# Biaxial strain in the (0001) plane needed for a given band gap in GaBP2 (P3m1)

At what biaxial strain in the (0001) plane does the band gap of GaBP2 (P3m1) come to 0.28 eV, within a tolerance of 0.01 eV? Calculations with PBEsol in ABINIT are used to find out. For this question the available runs cover -0.5, 0, +0.5 and +1 % only.

The search begins at 0 %, where the result is 0.25 eV. This is too low, and since a single run does not show which way to go, a second one is made at +1 %, giving 0.35 eV. A linear estimate from the last two results puts the target near +0.30 %, so the next run is at +0.5 %, the closest setting available, and gives 0.30 eV. The search ends without a setting inside the tolerance. The target of 0.28 eV lies between the results for 0 % and +0.5 %, which are neighbours among the available settings, but both miss it. The closest is +0.5 %, with 0.30 eV. Interpolating linearly between them places the target at roughly +0.30 %.